The biaxial strain in the (001) plane at which ZnBe5O6 (Cm) attains a chosen mean nearest-neighbour distance

The aim here is to find the biaxial strain in the (001) plane at which ZnBe5O6 (Cm) has a mean nearest-neighbour distance of 1.667 Å to within 0.001 Å. We address this with SevenNet-0+D3(BJ) in SevenNet 0.13.0. Runs are available at -1, 0, +1 and +2 % and at no other settings.

Beginning at +1 %, we find 1.663 Å. The value so far is too low. Since stretching a crystal usually moves its atoms apart, the next run moved to +2 %, which gave 1.666 Å. This is close enough to 1.667 Å to satisfy the tolerance, and the search stops at this point.